# Which biaxial strain in its plane gives Ge2SeS (single layer) the wanted band gap

For Ge2SeS (single layer), we look for the biaxial strain in its plane at which the band gap equals 1.491 eV to within 0.020 eV. Each run uses PBE in Quantum ESPRESSO 7.5. Only the settings -2.4, -1.2, 0, +1.2 and +2.4 % can be computed, and the search is restricted to them.

A first run at -1.2 % yields 1.185 eV. The first value is too low, and one point gives no direction. The run at 0 % returns 1.349 eV. From the last two runs, a linear estimate gives +1.0 %. At +1.2 %, the closest available setting, the result is 1.496 eV. This is within the tolerance, so the search stops here.